Target: a minimum direct gap of 2.486 eV, within 0.050 eV. Candidates: 8 crystals with the spinel structure. I calculate them one by one with PW91, in GPAW 26.7.0. The mean atomic mass is known in advance for all candidates:

```
candidate	mean atomic mass (u)
Al2CdS4	42.1
In2CdO4	58.0
MgAl2S4	29.5
Al2HgS4	54.7
CdAl2O4	32.9
Sc2CdO4	38.0
ZnAl2S4	35.4
Ga2CdO4	45.1
```

Among crystals with the spinel structure, a higher mean atomic mass has mostly gone with a smaller minimum direct gap in earlier results. This guides my choice.

I begin with MgAl2S4 and get a minimum direct gap of 2.569 eV. That is above the target. Next is CdAl2O4, with a higher mean atomic mass of 32.9 u. Result: 2.709 eV. The rule of thumb fails for CdAl2O4: its result moved away from the target. The mean atomic mass alone is not enough. I continue. With the result too high, I selected ZnAl2S4, which has a higher mean atomic mass of 35.4 u. It yielded 2.514 eV. This is the crystal I was looking for.